### Searching crystals of four elements for a target longitudinal speed of sound

The aim here is to find, among 13 crystals of four elements, one with a longitudinal speed of sound of 6.6 km/s to within 0.1 km/s. Each candidate gets its own PET-OMat-S calculation in UPET, one after the other.

Here is the mean atomic mass of each candidate, which we already know:

| candidate | structure | mean atomic mass (u) |
|---|---|---|
| Mg3Zn2CdTe6 | Cm | 90.14 |
| Zr3HfTiN5 | Imm2 | 57.01 |
| LiPbBO4 | I-4 | 41.28 |
| Zn4TeSe2S | Cm | 72.39 |
| CoCu2RhIr2 | Pmm2 | 112.23 |
| Al2GaAsN2 | I-4m2 | 37.77 |
| Mg2Zn2CdTe5 | Pm | 92.98 |
| Al4SbAs2P | R3m | 51.31 |
| CaMg2AsP | P3m1 | 38.92 |
| Co6Ni2SiGe3 | P3m1 | 59.75 |
| CaY2Te2Se2 | P2/m | 90.15 |
| Co5Ni2SiGe3 | P-6m2 | 59.82 |
| Sc2Al3InN6 | P31m | 30.81 |

Earlier results for crystals of four elements show that those with a higher mean atomic mass mostly have a lower longitudinal speed of sound. We use this to guide the choice.

Starting with Mg2Zn2CdTe5, we get a longitudinal speed of sound of 3.5 km/s.

Since we fell short, the next candidate is Al2GaAsN2, whose mean atomic mass is lower at 37.77 u. It comes out at 6.6 km/s.

So this is the crystal we were looking for, and the search ends after two runs.